The question addressed here is what biaxial strain in its plane gives BSb (single layer) a minimum optical phonon frequency of 89.30 cm⁻¹, to within 0.80 cm⁻¹. Each step is a calculation with PBE, carried out in CP2K. The available settings are limited to -1, 0, +1 and +2 %.

At −1 %, the starting point, the result is 71.59 cm⁻¹.

An undershoot at the very first run, which used the outermost setting, leaves a single direction open. Moving one step in that direction, to 0 %, gives 83.66 cm⁻¹.

The last step went in the right direction but not far enough, so the next run is at +1 %, further on. It gives 89.70 cm⁻¹.

That lies close enough to 89.30 cm⁻¹, and the search stops after three runs.